**Selecting from crystals that contain phosphorus by shear modulus**

There are 14 crystals that contain phosphorus to choose from. We want a shear modulus of 92.5 GPa, with a tolerance of 3.0 GPa. UPET computes one candidate at a time with PET-OMAD-S.

The table gives the formation energy for each candidate. These values come from earlier calculations.

```
candidate     structure  formation energy (eV/atom)
Al5GaInAs6P          Cm                       -0.39
Mg2ZnAsP           P3m1                       -0.50
Al2In3AsP2N2         Pm                       -0.22
Al6SbAs4P            R3                       -0.38
GaP            wurtzite                       -0.40
GaIn4P5            Imm2                       -0.23
K4Ag2AsP           C2/m                       -0.35
TaNb4P5           P-6m2                       -1.08
Ga6Sb2AsP3         P3m1                       -0.24
Ga3InP4           P-43m                       -0.33
Zn4PC4N7             P1                       -0.01
In4As3P           P-43m                       -0.20
Sc2Zn2P2C         P-6m2                       -0.53
Ta2ReMoP4          Pmm2                       -0.73
```

We limit the rule to crystals that contain phosphorus. For these, earlier results show that a higher formation energy mostly means a lower shear modulus. The next candidate is chosen accordingly.

First candidate: GaP, with a shear modulus of 44.4 GPa. The value falls short of the target. We pick a lower formation energy. Ta2ReMoP4 has -0.73 eV/atom and yields 109.0 GPa. A linear estimate asks for a formation energy of about -0.65 eV/atom. Of the remaining crystals, Sc2Zn2P2C is nearest, with -0.53 eV/atom. This gives 47.0 GPa. The search is complete, with no crystal found. The bounds on the formation energy are -0.73 eV/atom and -0.53 eV/atom. They come from the results so far together with the guiding rule. Every untried candidate lies outside them. The closest result belongs to Ta2ReMoP4, at 109.0 GPa.